# Which biaxial strain in the (0001) plane gives MoN (NiAs type) the wanted strain normal to the plane

To find the biaxial strain in the (0001) plane at which the strain normal to the plane of MoN (NiAs type) is 0.341 %, within 0.060 %, I ran a series of calculations with PBEsol in VASP. I should add that I can only run the calculations at -1, -0.5, +0.5 and +1 % and at nothing in between.

At -1 %, the first calculation came out at 0.625 %.

Since the value was too high and a crystal that is stretched in a plane usually gets thinner across it, the sensible next step was -0.5 %. It gave 0.310 %. Since this lies within the tolerance, the search was complete after two runs.